Search for a specified formation energy in crystals that contain sodium

The aim is to find, among 12 crystals that contain sodium, one whose formation energy equals -1.1889 eV/atom within 0.0800 eV/atom. Candidates are calculated one at a time with MACE-MPA-0, using MACE 0.3.16. The volume per atom of each candidate is known from earlier calculations and is listed below.

\begin{tabular}{lr}
\hline
candidate & volume per atom (Å³) \\
\hline
NaAlGaAgO4 (P-3m1) & 12.1 \\
Na2LiTlTe3 (P4/mmm) & 35.0 \\
NaLiTa2O6 (R32) & 11.6 \\
RbNa2BO3 (Pmmn) & 14.3 \\
NaV2S4 (P2/m) & 19.1 \\
Na7AgO4 (R-3m) & 20.9 \\
NaSn2As2 (R-3m) & 26.3 \\
Na2CO3 (C2/m) & 12.2 \\
NaNbO3 (Cmcm) & 12.4 \\
K4Na4I3ClO2 (Amm2) & 30.8 \\
KNa2CuO2 (I4mm) & 17.6 \\
NaLaTi2S6 (Amm2) & 21.7 \\
\hline
\end{tabular}

Among crystals that contain sodium, a larger volume per atom mostly goes with a higher formation energy, according to earlier results. The search uses this trend.

The calculation begins with NaV2S4 and yields -0.9766 eV/atom. This is above the target, so a crystal with a smaller volume per atom is next: KNa2CuO2, with 17.6 Å³. It gives -1.2178 eV/atom. It is the crystal that was looked for, and the search ends here.